## Finding the pressure that gives KOs2S6 (Fd-3m) a target mean nearest-neighbour distance

For KOs2S6 (Fd-3m), we search for the pressure that gives a mean nearest-neighbour distance of 2.430 Å within 0.004 Å, using PBE in Quantum ESPRESSO 7.5. The data set contains runs at 0, 2, 4 and 8 GPa only.

The search begins at 0 GPa, which gives 2.470 Å. So far the result is too high. Because pressure usually brings the atoms closer together, the next run uses 4 GPa and obtains 2.430 Å. The target, 2.430 Å, is reached within the tolerance, and the search stops.